Here the question is which of 10 crystals of space group P-3m1 reaches a c-axis product of resistivity and mean free path of 15.903 ×10⁻¹⁶ Ω m², within 0.400 ×10⁻¹⁶ Ω m². The candidates are calculated with PBE in VASP 6.6.1, one at a time. Earlier calculations already give the Fermi velocity of each candidate, as listed in the table below.

```
candidate	mean Fermi velocity (×10⁵ m/s)
RhRu	4.33
HfNbC2	5.25
AlCo3	2.48
HfTaC2	5.99
NiPd	1.96
Al3Co	4.24
NiAgSn2	7.53
PdPt	2.72
FeNi2Ir	2.49
FeCoNi2	2.83
```

Among crystals of space group P-3m1, earlier results show a general pattern: where the Fermi velocity is higher, the c-axis product of resistivity and mean free path is mostly larger as well. This helps guide the search. The search starts with Al3Co, which gives 9.327 ×10⁻¹⁶ Ω m². As the value falls short of the target, a crystal with a higher Fermi velocity is chosen next. This is NiAgSn2, at 7.53 ×10⁵ m/s, and the result is 16.037 ×10⁻¹⁶ Ω m². With this result the search ends: this crystal is the one that was looked for.